### Search for a specified Fermi velocity among crystals that contain bismuth

Which of 11 crystals that contain bismuth has a Fermi velocity of 3.35 ×10⁵ m/s, to within 0.30 ×10⁵ m/s? To answer this, the Fermi velocity is calculated for individual candidates in turn, using PBE in CP2K 2026.2. The table below lists the mean nearest-neighbour distance of each candidate, as known from earlier calculations.

```json
[
  {"candidate": "BiP", "structure": "zinc blende", "mean nearest-neighbour distance (Å)": 2.8280},
  {"candidate": "In2Bi", "structure": "P6/mmm", "mean nearest-neighbour distance (Å)": 3.2722},
  {"candidate": "LaBi", "structure": "rock salt", "mean nearest-neighbour distance (Å)": 3.3350},
  {"candidate": "InBi", "structure": "CsCl type", "mean nearest-neighbour distance (Å)": 3.3894},
  {"candidate": "AuBiO2", "structure": "P4mm", "mean nearest-neighbour distance (Å)": 2.3119},
  {"candidate": "Hg2BiBr", "structure": "R3m", "mean nearest-neighbour distance (Å)": 2.9325},
  {"candidate": "ScBi", "structure": "rock salt", "mean nearest-neighbour distance (Å)": 3.0264},
  {"candidate": "Ag2Bi", "structure": "P6/mmm", "mean nearest-neighbour distance (Å)": 2.9944},
  {"candidate": "GaAuBi2", "structure": "P4/mmm", "mean nearest-neighbour distance (Å)": 3.2127},
  {"candidate": "BiSe", "structure": "rock salt", "mean nearest-neighbour distance (Å)": 3.0929},
  {"candidate": "In2BiP", "structure": "P3m1", "mean nearest-neighbour distance (Å)": 2.6942}
]
```

Within crystals that contain bismuth, earlier results show a higher Fermi velocity for most of those with a larger mean nearest-neighbour distance. This serves as a guide in choosing among the candidates.

1. The search begins with Ag2Bi. Its Fermi velocity is calculated as 8.38 ×10⁵ m/s.
2. Since the result exceeds the target, the next candidate should have a smaller mean nearest-neighbour distance. This is AuBiO2 (2.3119 Å), which gives 2.70 ×10⁵ m/s.
3. Since the result falls short of the target, the next candidate should have a larger mean nearest-neighbour distance. This is In2BiP (2.6942 Å), which gives 3.31 ×10⁵ m/s.

This is the crystal that was sought, and the search ends.